The question is at which biaxial strain in the (0001) plane the density of Al2Co2Cu (R-3m) reaches 6.197 g/cm³, within 0.020 g/cm³. I answer it with PBE calculations in Quantum ESPRESSO 7.5. My calculations are restricted to the settings -3.6, -2.4, -1.2 and 0 %, so I cannot evaluate any value in between.

At 0 %, the first calculation yields 6.130 g/cm³. The result so far is too low. Since stretching a crystal usually lowers its density, I move to −1.2 %, which gives 6.233 g/cm³. Between −1.2 % and 0 % there is no further setting to try, and the target of 6.197 g/cm³ falls between their results. Neither is within the tolerance. Closest: −1.2 %, giving 6.233 g/cm³. Linear estimate for the target: about −0.8 %.